For ThP (CsCl type), the goal is a longitudinal speed of sound of 4.094 km/s within 0.020 km/s, and the share of P replaced by As that gives it is sought through PBEsol calculations in the unnamed code. The available settings were limited to 0, 25, 50, 75 and 100 %.

Starting at 0 %, the calculation gives 4.269 km/s. A value above the target came from the very first run, which used an extreme setting. Only the settings on the opposite side are left, and 25 % is tried next, giving 4.174 km/s. According to a straight line through the two latest runs, the target should be met near 46 %. The nearest setting, 50 %, gives 4.088 km/s. With this value inside the tolerance, the search stops after three runs.